## Screening crystals that contain aluminium for a set value of shear modulus

We look for a crystal among 12 crystals that contain aluminium with a shear modulus of 35 GPa, to within 3 GPa. Each run covers one candidate, with SevenNet-l3i5 in SevenNet. The table lists the formation energy of each candidate as obtained in earlier calculations.

<table>
<tr><th>candidate</th><th>formation energy (eV/atom)</th></tr>
<tr><td>TaAlO4 (Pnc2)</td><td>−2.88</td></tr>
<tr><td>Zn3Al2GaIn3O12 (Cm)</td><td>−1.91</td></tr>
<tr><td>Al3Ga3As2P4 (Cm)</td><td>−0.50</td></tr>
<tr><td>Al5GaPN5 (Cm)</td><td>−1.00</td></tr>
<tr><td>AlGa3In2Sb6 (P3m1)</td><td>−0.12</td></tr>
<tr><td>AlGa3Cu4O8 (C2/m)</td><td>−1.51</td></tr>
<tr><td>ZrAlN2 (P-3m1)</td><td>−1.02</td></tr>
<tr><td>AlMo3 (Fm-3m)</td><td>−0.09</td></tr>
<tr><td>AlGa2In2Sb5 (P1)</td><td>−0.14</td></tr>
<tr><td>Al2GaInSb2As2 (Pm)</td><td>−0.25</td></tr>
<tr><td>AlGa3In2Sb3As3 (P1)</td><td>−0.22</td></tr>
<tr><td>Sc6AlN7 (C2/m)</td><td>−1.80</td></tr>
</table>

Earlier results show that for crystals that contain aluminium the formation energy and the shear modulus mostly move in opposite directions: a higher formation energy, a lower shear modulus. The choice follows this rule. We start with AlGa3In2Sb6. Its shear modulus comes out as 15 GPa. The value falls short, so we choose a lower formation energy. Al3Ga3As2P4, with −0.50 eV/atom, gives 37 GPa. This crystal is therefore the one looked for. Search complete after two runs.